Cu3Pt (Cu3Au type): finding the pressure that gives a chosen lattice parameter a

Which pressure puts the lattice parameter a of Cu3Pt (Cu3Au type) at 3.7309 Å, within 0.0020 Å? Calculations with PBE in GPAW settle it. Runs are only available at 0, 1.5, 3 and 4.5 GPa.

Starting at 0 GPa: 3.7355 Å.

Pressure usually shortens the lattice parameters. With the current value too high, that points to 3 GPa, and the run there gives 3.7141 Å.

With the target between the runs at 0 GPa and 3 GPa, the next run is at 1.5 GPa, giving 3.7247 Å.

0 GPa and 1.5 GPa sit next to each other and their results straddle 3.7309 Å, but both fall outside the tolerance. The nearer one is 0 GPa, at 3.7355 Å. A linear estimate between them gives roughly 0.6 GPa.